Target: a mean nearest-neighbour distance of 2.171 Å (tolerance 0.002 Å) for YB2 (P6/mmm), to be reached by adjusting the biaxial strain in the (0001) plane. Method PBEsol, code SIESTA 5.4.2. Only the settings 0, +0.8, +1.6 and +2.4 % are available for runs.

A first calculation at 0 % yields 2.160 Å. The search moves to +0.8 %, because the value is too low and stretching a crystal usually moves its atoms apart. At +0.8 % the result is 2.172 Å. This is within the tolerance, and the search ends after two runs. For exactly 2.171 Å, interpolation between the runs gives about +0.733 %.